### Finding the biaxial strain in the (001) plane that gives Ni2Pt2Si3Ge (Pm) a set density

The question is which biaxial strain in the (001) plane brings the density of Ni2Pt2Si3Ge (Pm) to 10.00 g/cm³, within 0.02 g/cm³. Each run uses PBEsol in the unnamed plane-wave code. Available settings for runs: -1.6, -0.8, 0, +0.8 and +1.6 %, and none in between.

The first run, at 0 %, gives 10.09 g/cm³. The value so far is too high. Since stretching a crystal usually lowers its density, the next run uses +0.8 %, which gives 10.01 g/cm³. That meets the target of 10.00 g/cm³ within tolerance. The search stops here, after two runs.